Which of these 14 crystals of two elements has a density of 9.4 g/cm³, within 0.5 g/cm³? We calculate the density with PBEsol in Quantum ESPRESSO 7.5, one candidate at a time. For every candidate we already know the mean atomic mass, as the following table shows.

| candidate | structure | mean atomic mass (u) |
|---|---|---|
| In2Te3 | Imm2 | 122.49 |
| CdCu | P4mm | 87.98 |
| ZrO2 | I4/m | 41.07 |
| Ag3Au | R-3m | 130.15 |
| Ca3Ga | Fm-3m | 47.49 |
| PbTe | Cmcm | 167.40 |
| Ru3W | Cu3Au type | 121.76 |
| ZrCr2 | cubic Laves | 65.07 |
| InPd3 | I4/mmm | 108.52 |
| FeSi | rock salt | 41.97 |
| MnCo2 | CdI2 type | 57.60 |
| MnHg | CsCl type | 127.76 |
| AuRh | P4/mmm | 149.94 |
| Au4Pd | C2/m | 178.86 |

We can use what is known about crystals of two elements. In earlier results, those with a higher mean atomic mass mostly had a higher density, and we choose the next candidate accordingly.

The search starts at MnHg, and the density we obtain is 12.6 g/cm³. To bring the result down, we pick a crystal with a lower mean atomic mass, namely CdCu at 87.98 u. The calculation gives 9.4 g/cm³. So this crystal fits the target within the tolerance, and we stop here.